The task is to find a crystal with a band gap of 2.52 eV, within 0.08 eV, among 12 films with (010) faces that contain phosphorus. Calculations run one by one with r2SCAN in VASP.

The mean nearest-neighbour distance of each candidate is known from earlier calculations. The table below lists them.

| candidate | crystal structure | film | mean nearest-neighbour distance (Å) |
|---|---|---|---|
| Al2In2BP5(010) | Cm | 7.7 Å | 2.22 |
| Na3PN2O6(010) | Imm2 | 5.2 Å | 1.60 |
| B4PN3(010) | Cm | 6.8 Å | 1.57 |
| Al3AsPN(010) | Imm2 | 3.7 Å | 2.08 |
| AlB3P2N2(010) | Cm | 6.1 Å | 1.65 |
| In4AsP3(010) | Cm | 6.3 Å | 2.54 |
| In3SbP2(010) | Imm2 | 19.3 Å | 2.59 |
| Al5SbAs3P(010) | Cm | 6.1 Å | 2.42 |
| Al2GaAs2P(010) | Imm2 | 17.8 Å | 2.39 |
| AlIn2As2P(010) | Imm2 | 6.2 Å | 2.52 |
| MoP2(010) | Cmc2_1 | 22.3 Å | 2.26 |
| In3AsPN(010) | Cm | 8.1 Å | 2.28 |

Guide for this search: among films with (010) faces that contain phosphorus, those with a larger mean nearest-neighbour distance mostly have a smaller band gap. This comes from earlier results.

Candidate 1 is MoP2(010). The calculated band gap is 0.00 eV. The value is too low, so the search moves to a smaller mean nearest-neighbour distance. Na3PN2O6(010) has 1.60 Å, and its result is 2.93 eV. By a straight line through the last two points, the target lies at a mean nearest-neighbour distance of about 1.69 Å. The next pick is AlB3P2N2(010) (1.65 Å), which gives 1.21 eV. Search ended without a match. From the results so far and the search rule, the wanted crystal should have a mean nearest-neighbour distance between 1.60 Å and 1.65 Å. No untried candidate has a mean nearest-neighbour distance in that range. Closest result: Na3PN2O6(010), at 2.93 eV.